### Matching a wanted band gap within crystals that contain oxygen

Among 11 crystals that contain oxygen, we seek one whose band gap equals 3.67 eV within 0.10 eV, evaluating the candidates one after another with MS2 in VASP 6.6.1.

Values of the formation energy from earlier calculations are available for all candidates and appear in the table that follows.

```
candidate         structure  formation energy (eV/atom)
NaTaO3     cubic perovskite                       −2.74
Sr2NbAlO6             Fm-3m                       −3.14
NbAlPb2O6              Pmm2                       −2.24
HfSi2GeO8             I-4m2                       −2.64
CaZr2PbO6             I-42m                       −3.03
SnO2               fluorite                       −1.68
ZrHf2TiO8             P-42m                       −3.55
BaMoO3     cubic perovskite                       −2.55
BaWO3      cubic perovskite                       −2.49
LaScO3                P-6m2                       −3.38
KNbO3                  Amm2                       −2.55
```

The choice of candidates was guided by earlier results for crystals that contain oxygen, in which a higher formation energy mostly came with a smaller band gap.

The first candidate is BaWO3, whose band gap comes out as 0.00 eV. Since the result lies below the target, we turn to a crystal with a lower formation energy, namely ZrHf2TiO8 (−3.55 eV/atom), which yields 3.72 eV. Its value matches the target of 3.67 eV within the tolerance, so this crystal is the one the search was looking for.